### Searching crystals that contain yttrium for a chosen bulk modulus

Out of 13 crystals that contain yttrium, one with a bulk modulus of 67 GPa is sought, within 5 GPa. Each candidate is calculated in turn with PET-OMAD-S in UPET.

Previous calculations provide the mean nearest-neighbour distance for all candidates:

| candidate | mean nearest-neighbour distance (Å) |
|---|---|
| YSc2InN4 (R-3m) | 2.28 |
| Y3ZnTl2 (P-3m1) | 3.13 |
| LuYMg6 (P4/mmm) | 3.23 |
| YIn2N3 (Immm) | 2.33 |
| YAlInN3 (Cm) | 2.02 |
| Y2Sc3In3N8 (Cmm2) | 2.26 |
| YGa2Pd (Cmmm) | 2.63 |
| YGa3In2N6 (P31m) | 2.00 |
| YH2Cl (P6/mmm) | 2.30 |
| Y3Si2Br (P-3m1) | 2.85 |
| YNbBe2SiGe (P-3m1) | 2.38 |
| YSc2AlN4 (Pmmm) | 2.17 |
| Na2LiY3S6 (C2/m) | 2.74 |

For crystals that contain yttrium, earlier results show that the bulk modulus is mostly lower where the mean nearest-neighbour distance is larger. This helps in choosing which candidate to try.

1. The search starts with YAlInN3, which gives 133 GPa.
2. The value lies above the target, so the next candidate needs a larger mean nearest-neighbour distance. YNbBe2SiGe, with 2.38 Å, gives 129 GPa.
3. Since the value is too high, Y3Si2Br is chosen next for its larger mean nearest-neighbour distance, 2.85 Å. It gives 44 GPa.
4. The last two results, on a straight line, point to a mean nearest-neighbour distance of about 2.72 Å. Among those left, Na2LiY3S6 is closest with 2.74 Å. Its result is 47 GPa.
5. Too low. The search moves to a smaller mean nearest-neighbour distance and takes YGa2Pd (2.63 Å). Its result is 93 GPa.

Given the rule of the search and the results of five runs, the wanted mean nearest-neighbour distance should be between 2.63 Å and 2.74 Å. No candidate that has not yet been tried has a value in that span, so the search ends without a match. The best result was 47 GPa, for Na2LiY3S6.